### Determination of the pressure that yields a target lattice parameter a in AlGa3O6 (Cm)

For AlGa3O6 (Cm), the pressure is sought that yields a lattice parameter a of 12.254 Å, with a tolerance of 0.010 Å. Answers are obtained from SevenNet-0+D3(BJ) calculations carried out with SevenNet. Runs could be performed exclusively at 0, 2, 4 and 8 GPa, and no intermediate settings were considered.

The first run, at 4 GPa, gives 12.119 Å. The current value is too low. As pressure usually shortens the lattice parameters, the appropriate next setting is 2 GPa, for which the calculation returned 12.185 Å. A linear estimate based on the last two runs places the target near -0.1 GPa. The closest available setting is 0 GPa, which yields 12.253 Å. The result agrees with the target of 12.254 Å within the tolerance, which concludes the search.